## Uniaxial stress of SrCuO2 (P4/mmm) as a function of strain along [001] under uniaxial stress

For SrCuO2 (P4/mmm), the strain along [001] under uniaxial stress is varied until the uniaxial stress reaches 2.65 GPa, within 0.30 GPa. Each value comes from HISS in the unnamed code. Runs are only possible at the settings -1.5, -0.75, +0.75 and +1.5 %.

At −1.5 %, the calculation gives −2.76 GPa. The current result is too low, and more stretching needs more tensile stress. The search therefore moves to +0.75 % and obtains 1.34 GPa. The last two runs, joined by a straight line, point to about +1.47 %. The closest setting we can use is +1.5 %, giving 2.65 GPa. That is close enough to the target of 2.65 GPa, and no further runs are needed.